Which of 11 crystals that contain nickel has a Young's modulus of 209.8 GPa, within 4.0 GPa? To find out, we calculate the Young's modulus with LDA in CP2K, one candidate at a time.

Earlier calculations already give the volume per atom of each candidate, as listed below.

| candidate | volume per atom (Å³) |
|---|---|
| Al2GaNi2 (P3m1) | 13.0 |
| Ni3Sn2Sb2 (C2/m) | 17.4 |
| NiSbTe4 (P2/m) | 26.0 |
| ZnNi3 (Cu3Au type) | 10.6 |
| NiGe2 (fluorite) | 14.7 |
| InNi (CsCl type) | 14.5 |
| CoNiGe4 (R-3m) | 14.4 |
| ZnNi2Ge (Heusler) | 11.4 |
| NiO (R-3m) | 8.4 |
| AlNiCu (P3m1) | 11.6 |
| NiSe (rock salt) | 14.3 |

Past results for crystals that contain nickel point the way, since a larger volume per atom in these crystals has mostly come with a lower Young's modulus.

1. First up is CoNiGe4, and its Young's modulus is 124.9 GPa.
2. That falls short of the target, which points to a smaller volume per atom. The choice is NiO, with a volume per atom of 8.4 Å³, and it comes out at 206.3 GPa.

This crystal fits the target of 209.8 GPa, and the search ends here.